Crystals of space group Cm that contain oxygen with a given shear modulus

The search seeks, among 11 crystals of space group Cm that contain oxygen, one with a shear modulus of 60 GPa to within 1 GPa, calculating each candidate in turn with SevenNet-0 in SevenNet.

Earlier calculations provide the formation energy for every candidate, as shown below.

```
candidate      formation energy (eV/atom)
La2SiGeO7                         -2.9240
Mg3In2SiO8                        -2.2998
YSc3ZrHfO10                       -3.5412
Y2SiGeO7                          -2.9467
Mg3Zn3Cd2O8                       -1.7792
LaLu5Al2O12                       -3.5055
MgZn2CdO4                         -1.6338
Sc2SiGeO7                         -2.8922
Al3InSn2O8                        -2.1613
Ag2HgSiTeSe2O                     -0.4509
LuGa3O6                           -2.3207
```

The choice is guided by earlier results for crystals of space group Cm that contain oxygen, in which the shear modulus is mostly lower where the formation energy is higher.

The first calculation, of LuGa3O6, yields 52 GPa. Since the value is too low, Sc2SiGeO7 follows, with its lower formation energy of -2.8922 eV/atom. The result is 57 GPa. From the last two results, a linear estimate gives a formation energy of about -3.2351 eV/atom. The closest candidate left is LaLu5Al2O12 (-3.5055 eV/atom), which gives 60 GPa. The search ends here, as this crystal fulfils the requirement.